### Adjusting thickness of a film with (11-20) faces to reach a target minimum direct gap in NaBiS2 (R-3m)

The aim is to find the thickness of a film with (11-20) faces that brings the minimum direct gap of NaBiS2 (R-3m) to 2.0 eV, to within 0.1 eV. Each run is a calculation with revPBE+D3(BJ) in CP2K. The geometries come from an earlier relaxation with PBEsol. Calculations are available only at 4, 8, 12 and 16.1 Å.

At 4 Å, the first calculation gives 2.6 eV. At the first setting, which lies at the edge of the range, the value was too high. The search continues on the only side left, with 12 Å, and the result is 1.7 eV. The results at 4 Å and 12 Å bracket the target. The next setting, 8 Å, lies between them and gives 2.0 eV. That is close enough to the target of 2.0 eV, and the search stops here.